Search among bismuth-doped crystals for a set maximum gap near the Fermi level

There are 10 bismuth-doped crystals. We need one with a maximum gap near the Fermi level of 0.56 eV within 0.09 eV. Each candidate is run separately with PBE in the unnamed plane-wave code. Earlier calculations give the distance to the site's neighbours of each candidate:

```
candidate  crystal structure                                                               defect  mean distance to neighbours (Å)
Zr2HfTiO8                 Pm                                           Bi-doped, cell of 48 atoms                            2.333
HfSiN2O                 P2_1                                           Bi-doped, cell of 30 atoms                            2.202
KSbSe2                  P2/c                                           Bi-doped, cell of 32 atoms                            2.947
CsCaCl3                 Cmmm  Bi-doped, −1.5% biaxial strain in the (110) plane, cell of 30 atoms                            2.885
WMoSe2S2                   –                                    Bi-doped, sheet, cell of 36 atoms                            2.906
ZrHfSi2O8              I-4m2                                           Bi-doped, cell of 48 atoms                            2.326
Sb2Te3                     –                                    Bi-doped, sheet, cell of 35 atoms                            3.028
PbTiO3                  I4/m                                           Bi-doped, cell of 40 atoms                            2.330
MnZn2Te3                Imm2                                           Bi-doped, cell of 36 atoms                            2.748
La4MgS6O              P6_3mc                                           Bi-doped, cell of 48 atoms                            2.894
```

The choice follows a trend seen in earlier results. For bismuth-doped crystals, those with a larger distance to the site's neighbours mostly have a smaller maximum gap near the Fermi level.

The first run is on Bi-doped ZrHfSi2O8. It gives 3.74 eV. The result is above target. We move to a larger distance to the site's neighbours and pick Bi-doped KSbSe2 (2.947 Å). Result: 0.50 eV. The target was 0.56 eV. This crystal meets it, so the search stops.